Objective: identify which of 14 crystals that contain palladium has a Fermi velocity of 4.50 ×10⁵ m/s, within 0.20 ×10⁵ m/s. The Fermi velocity is calculated with SCAN in GPAW 26.7.0, one candidate at a time. Before these calculations, all structures had been relaxed with PBEsol. Known mean atomic mass for all candidates:

\begin{tabular}{lrr}
\hline
candidate & structure & mean atomic mass (u) \\
\hline
FePd & CsCl type & 81.1 \\
AgPd2Bi & Heusler & 132.4 \\
ScGaPd2 & Heusler & 81.9 \\
CoPd & CsCl type & 82.7 \\
CoPd & P4/mmm & 82.7 \\
FePd & NiAs type & 81.1 \\
FePd & R-3m & 81.1 \\
FePd & P4/mmm & 81.1 \\
ScInPd2 & Heusler & 93.2 \\
AuPd & R-3m & 151.7 \\
AuPd2Bi & Heusler & 154.7 \\
LiPd2Bi & Heusler & 107.2 \\
ZnPd2Bi & Heusler & 121.8 \\
Fe2Pd & I4/mmm & 72.7 \\
\hline
\end{tabular}

Guide for crystals that contain palladium: a higher mean atomic mass mostly means a higher Fermi velocity, according to earlier results.

1. The first candidate is Fe2Pd, with a Fermi velocity of 3.52 ×10⁵ m/s.
2. Since the value falls short of the target, CoPd (CsCl type) is chosen next for its higher mean atomic mass of 82.7 u. Result: 4.30 ×10⁵ m/s.

This crystal is the one sought. The search is complete.